In search of the right thickness of a film with (0001) faces: the electron affinity of MgNiO3 (R-3)

At which thickness of a film with (0001) faces does the electron affinity of MgNiO3 (R-3) reach 6.49 eV, within 0.03 eV? Calculations with r2SCAN in the unnamed code are used to answer this question. Within this study, a crystal can be computed at 4.5, 9, 13.5 and 18 Å only.

The search begins at 4.5 Å, where the result is 2.83 eV.

The search began at the very edge of the available settings, and that first result fell short. The next step was therefore 13.5 Å, and it produced 6.47 eV. The value is acceptably close to 6.49 eV, and no further runs are required.